Target median optical transition energy of ZnCu2GeS4 (I-42m) by varying the strain along [001] under uniaxial stress

We searched for the strain along [001] under uniaxial stress that brings the median optical transition energy of ZnCu2GeS4 (I-42m) to 3.931 eV within 0.007 eV, using PBEsol in GPAW. We can run at 0, +1, +2 and +3 % and at no other setting.

The run at +2 % comes first and gives 3.989 eV.

The value is too high. With only one point, the direction is unclear, so we try +1 %, which gives 4.031 eV.

From a straight line through the last two runs, the estimate is +3.4 %. The run at +3 %, nearest to it, gives 3.931 eV.

This lies close enough to the target of 3.931 eV, and the search is complete after three runs.